I looked for the biaxial strain in the (100) plane at which Ba2ZrTiO6 (P4/mmm) has a density of 6.011 g/cm³, allowing 0.006 g/cm³ either way, using PBE in Quantum ESPRESSO. The calculations can only be carried out at -0.5, 0, +0.5 and +1 %, so the answer is limited to these settings.

I began at +1 %, which gave 5.929 g/cm³. With the result too low, I relied on the fact that stretching a crystal usually lowers its density. That points towards 0 %, which gave 6.009 g/cm³. As this is within the tolerance, no further runs were needed. The search took two runs in total.